Zn2Hg2TeSe2S (R3m): setting the electron affinity by changing the thickness of a film with (11-20) faces

For Zn2Hg2TeSe2S (R3m), the thickness of a film with (11-20) faces is changed until the electron affinity is 4.62 eV, within 0.03 eV. All runs are done with LDA in CP2K 2026.2. The crystal structures were relaxed beforehand with another method, PBE. Only the values 4.3, 6.4, 8.6 and 10.7 Å can be sampled in the calculations.

The starting point is 6.4 Å. It gives 4.54 eV. The result is below the target. A single run cannot show the direction, so the next run is at 4.3 Å. It gives 4.04 eV.

The step was in the wrong direction. Going the other way, to 10.7 Å, gives 4.77 eV. Since the target falls between the values at 6.4 Å and 10.7 Å, the next run is at 8.6 Å. It gives 4.62 eV. This value is close enough to the target. The search is complete after four runs.